The aim here is to find the biaxial strain in the (001) plane at which AlInAsP (Pmm2) has a volume per atom of 25.5 Å³ to within 0.1 Å³. We address this with PBE in VASP 6.6.1. Runs are available at -3, -1.5, 0, +1.5 and +3 % and at no other settings.

The first run, at 0 %, gives 24.8 Å³.

The value so far is too low. Since stretching a crystal usually gives it more volume, the next run moved to +3 %, which gave 25.5 Å³.

This meets the target of 25.5 Å³ within the tolerance, which concludes the search.